Among 13 crystals of space group R3m, a crystal with a volume per atom of 19.53 Å³, within 0.80 Å³, is sought. Candidates are calculated one after the other with r2SCAN in VASP. The following table gives the mean atomic mass, already known, for each candidate.

| candidate | mean atomic mass (u) |
|---|---|
| PtPbTeS | 140.49 |
| AlGaIn3As5 | 81.58 |
| Si6SnC7 | 26.52 |
| CsScPBr | 72.19 |
| CsGeI3 | 117.25 |
| B5P3N2 | 17.50 |
| Ga4InSb5 | 100.25 |
| Cu2SiGeAs2S2 | 55.22 |
| MgAl3InCdS8 | 42.07 |
| In5As2P3 | 81.69 |
| ZnCdO2 | 52.45 |
| BaPH | 56.44 |
| NbSi4C5 | 26.53 |

The selection is guided by a trend seen in earlier results for crystals of space group R3m: where the mean atomic mass is higher, the volume per atom is mostly larger as well.

A first calculation was made for Si6SnC7, giving 11.10 Å³. To bring the result up, a candidate with a higher mean atomic mass is needed. The next calculation is for BaPH, with a mean atomic mass of 56.44 u, and gives 24.82 Å³. A linear estimate from the last two results places the target near a mean atomic mass of 44.90 u. The closest remaining candidate is MgAl3InCdS8, at 42.07 u, for which 20.04 Å³ was obtained. This crystal is therefore taken to be the one sought, and the search is concluded after three runs.